Which biaxial strain in the (001) plane brings the minimum optical phonon frequency of LiCuBr2 (P-4m2) to 78.53 cm⁻¹ within 0.40 cm⁻¹? PBE+D3(BJ) runs in VASP decide it. Only -1.5, -0.75, 0, +0.75 and +1.5 % are available as settings.

The first setting, 0 %, gives 75.87 cm⁻¹. Too low, and the direction is not yet known, so a second run at -0.75 %: 78.36 cm⁻¹. This lies within tolerance. No further runs are needed.